The minimum direct gap of LaScO3 (Pnma) is to be brought to 3.86 eV, within 0.01 eV. The required strain along [001] under uniaxial stress is found by runs with PBEsol, done in VASP. Available settings: -1.5, 0, +1.5 and +3 %. No other settings can be run.

First, 0 % is tried. It gives 3.94 eV. Too high a value is obtained. One run does not show the direction. A second run is therefore made at -1.5 %, with 4.00 eV. A straight line through the last two results points to about +2.0 %. The closest available setting, +1.5 %, gives 3.86 eV. The tolerance is met, so no further runs are needed.

The runs are collected in the table below. They are given in the order in which they were carried out.

```
strain (%)  minimum direct gap (eV)
0                              3.94
-1.5                           4.00
1.5                            3.86
```